For Ga2CS (R3m), we look for the strain along [0001] under uniaxial stress that gives a minimum direct gap of 1.13 eV, to within 0.01 eV. Each run is a PBEsol calculation in GPAW. We can carry out runs at -2, -1, 0, +1 and +2 % and at no other settings.

At +1 %, the starting point, the result is 1.09 eV.

Too low, then. One point says nothing about direction, so we add a run at +2 % and obtain 1.06 eV.

By a straight-line estimate from the two latest runs, we need about −0.3 %. The closest setting is 0 %, which gives 1.13 eV.

This result lies within the tolerance, which completes the search.